**Selecting from crystals that contain zinc by elastic constant C33**

Which of 15 crystals that contain zinc has an elastic constant C33 of 56 GPa, within 7 GPa? The elastic constant C33 is calculated for one candidate at a time with MACE-MPA-0 in MACE 0.3.16. As a starting point, the table below gives the mean nearest-neighbour distance of each candidate, taken from earlier calculations.

```
candidate	mean nearest-neighbour distance (Å)
CaZn2CdO4 (P3m1)	2.0855
SrZn2AsP (P3m1)	2.6327
Mg2Zn3CdSe6 (P3m1)	2.5338
Zn4As2Se (P-6m2)	2.4138
Zn2SO (P4/mmm)	2.3273
Zn2CdCu2O5 (R3m)	2.0105
MgZnO2 (P-6m2)	2.0179
ScZn2Al3O8 (R-3m)	1.9588
ZnGa2GeO6 (P-6m2)	1.9047
ZnSnO3 (R32)	2.0543
MgZnGe2Sb4 (I-4)	2.6962
HfZnCu2Se4 (I-42m)	2.4687
MgZnSn2Sb4 (I-4)	2.7369
Mn2ZnAl (P4/mmm)	2.6145
ZnSn4Te5 (I4/mmm)	3.0480
```

For crystals that contain zinc, earlier results indicate that the elastic constant C33 is mostly lower when the mean nearest-neighbour distance is larger. The search makes use of this.

The first candidate is ZnSnO3, with an elastic constant C33 of 238 GPa. The value exceeds the target, so we turn to a larger mean nearest-neighbour distance and calculate MgZnSn2Sb4 (2.7369 Å), which yields 57 GPa. This crystal is therefore the one that was sought, and the search ends after two runs.